Finding the biaxial strain in the (001) plane that gives BaSrHf2O6 (P4/mmm) the wanted in-plane stress

To find out at which biaxial strain in the (001) plane the in-plane stress of BaSrHf2O6 (P4/mmm) equals 7.334 GPa within 0.800 GPa, a series of PET-OMAD-S runs was made in UPET 0.3.1. Keep in mind that results exist only at -2, -1, +1 and +2 %.

The first run, at -1 %, gives -4.025 GPa. The value so far is too low. Since more stretching needs more tensile stress, the next setting to try is +2 %, which gives 6.865 GPa. That result is within the tolerance, which ends the search.